We search 11 crystals of four elements for a band gap of 3.3 eV, within 0.2 eV, with one PBEsol calculation in VASP per candidate. The calculations use structures previously relaxed with r2SCAN.

Known values of mean atomic mass for the candidates are given below.

\begin{tabular}{lrr}
\hline
candidate & structure & mean atomic mass (u) \\
\hline
Ba3AlPO7 & P6\_3mc & 48.49 \\
Ba3HfPb2O9 & P4/mmm & 76.59 \\
Sr2NbBiO6 & Amm2 & 57.31 \\
Ba2HfPbO6 & P4/mmm & 75.63 \\
Ba2NbBiO6 & Amm2 & 67.25 \\
Ti4Mo2CN & P-3m1 & 51.17 \\
Sr4Bi2PN & Amm2 & 101.68 \\
Ba2LaSbO6 & R-3 & 63.13 \\
PdPt3Si2Ge2 & Pm & 111.64 \\
Zn5HgSe2S4 & Cm & 67.81 \\
CsCSN & Pnma & 47.75 \\
\hline
\end{tabular}

Previous results for crystals of four elements link a higher mean atomic mass mostly to a smaller band gap, and the choice is based on this. The first candidate, Ti4Mo2CN, gives 0.0 eV. Being too low, the result calls for a lower mean atomic mass. CsCSN, with 47.75 u, gives 4.3 eV. Since the result is too high, we turn to a higher mean atomic mass and take Ba3AlPO7 (48.49 u). It gives 3.4 eV. The search therefore ends here, with this crystal as the one sought.